Task: among 12 crystals that contain copper, find one with a Young's modulus of 68.82 GPa ± 4.00 GPa. Each candidate is calculated separately with PET-OMat-S in UPET. The formation energy of each candidate is known from earlier calculations:

| candidate | structure | formation energy (eV/atom) |
|---|---|---|
| TiTaCu | P4/nmm | -0.07 |
| CoCu4 | R-3m | 0.06 |
| BaGa4Cu3 | P4/mmm | -0.19 |
| TiCu4Mo | F-43m | 0.13 |
| AlCu7Ag8 | P3m1 | 0.07 |
| TaCu5 | C2/m | 0.11 |
| Cu5Au2 | C2/m | -0.01 |
| CoNi2Cu2Rh | P3m1 | 0.08 |
| Mg3Cu3As4 | P-43m | -0.14 |
| FeCuSbAs | P3m1 | 0.04 |
| CeCuBi | half-Heusler | -0.40 |
| Al2NiCu2Rh3 | Fmm2 | -0.31 |

Earlier results for crystals that contain copper show that those with a higher formation energy mostly have a higher Young's modulus. This guides the choice of candidates.

The first candidate is Al2NiCu2Rh3, with a Young's modulus of 150.16 GPa.

Above the target. Next is CeCuBi, whose formation energy is lower at -0.40 eV/atom, with a result of 68.39 GPa.

This crystal is the one sought, and the search ends here.